The goal was to identify which of 10 crystals of two elements has a Debye temperature of 357.16 K to within 6.00 K. For this purpose, the Debye temperature was calculated with SevenNet-l3i5 in SevenNet, one candidate after another. For each candidate, the mean nearest-neighbour distance obtained in earlier calculations is given in the table below.

```
candidate	structure	mean nearest-neighbour distance (Å)
In2Ni	I4/mcm	2.73
SiGe5	P2/m	2.44
PtW	Pmma	2.75
CoCu2	I4/mmm	2.47
NiMo	P4/mmm	2.61
AlRh	CsCl type	2.60
HfB2	P6/mmm	2.05
Zn13Cr	C2/m	2.58
Al5Ni	P4/mmm	2.65
Sn3N4	I-43d	2.07
```

Among crystals of two elements, earlier results indicate that a larger mean nearest-neighbour distance is mostly accompanied by a lower Debye temperature. This relation was used to select the next candidate.

We began with Zn13Cr, for which the calculation yields 234.05 K. This is below the target, so we turned to a crystal with a smaller mean nearest-neighbour distance, namely SiGe5 (2.44 Å), which gives 304.02 K. The value falls short of the target, and we therefore selected Sn3N4, whose mean nearest-neighbour distance of 2.07 Å is smaller. Its calculation gives 356.37 K. This crystal is therefore the one sought, and the search ended after three runs.